# Search for the strain along [111] under uniaxial stress at which GaP (zinc blende) reaches a set volume per atom

Aim: the strain along [111] under uniaxial stress that brings the volume per atom of GaP (zinc blende) to 20.140 Å³, within 0.030 Å³. Method: LDA in SIESTA 5.4.2. The protocol allows runs at -2, -1, 0, +1 and +2 % and at no other settings.

I start at 0 %. The result is 19.896 Å³. The result so far is too low. Since stretching a crystal usually gives it more volume, I move to +2 %, which gives 20.152 Å³. The result lies within the tolerance. I end the search after two runs. Interpolating the results, exactly 20.140 Å³ corresponds to about +1.91 %.